Using MACE-MPA-0 in MACE, we calculated the mean nearest-neighbour distance of one candidate at a time, looking among 13 crystals that contain oxygen for a value of 2.3117 Å within 0.0200 Å.

We already had the mean atomic mass for all candidates, as shown in the table.

| candidate | structure | mean atomic mass (u) |
|---|---|---|
| CaLaInO4 | I4mm | 51.1 |
| YHfNO2 | Pmma | 62.7 |
| BaTe2O6 | Cmcm | 54.3 |
| Zr3HfO8 | C2/c | 48.3 |
| LaY2ScO6 | R3 | 45.8 |
| Mg4TiSnO8 | F-43m | 28.0 |
| WSO6 | Cmmm | 39.0 |
| CaRuSO2 | P4/mmm | 41.0 |
| MgCu2O3 | Cmc2_1 | 33.2 |
| CdCoO2 | P4/mmm | 50.8 |
| KNaTaNbO6 | R3 | 43.2 |
| Lu4TiSe4O4 | C2/m | 86.7 |
| BaSrLi8B4O12 | Cmmm | 19.8 |

The choice was guided by earlier results for crystals that contain oxygen: among them, a higher mean atomic mass mostly came with a larger mean nearest-neighbour distance.

We began with Mg4TiSnO8 and obtained 1.9663 Å.

The last value fell short of the target, so BaTe2O6, with its higher mean atomic mass of 54.3 u, was calculated next, giving 2.0442 Å.

Since the value was below the target, the search moved to a higher mean atomic mass with Lu4TiSe4O4, at 86.7 u, which gave 2.3104 Å.

The value was close enough to 2.3117 Å, and the search stopped with this crystal.